The question for this entry: at which strain along a shortest lattice vector under uniaxial stress does the effective hole mass of GeSnSe2S2 (single layer) reach 0.448 mₑ, within 0.005 mₑ? We answer it with GLLB-SC calculations in GPAW 26.7.0. The crystal structures were relaxed beforehand with r2SCAN, not with the method used for these values. Only -2.4, -1.2, 0, +1.2 and +2.4 % are available as settings for a run.

The first run, at 0 %, gives 0.470 mₑ.

That is too high, and a single run does not tell us which way to go, so we make a second run at -1.2 %. It gives 0.445 mₑ. This is within the tolerance, and the search is complete after two runs.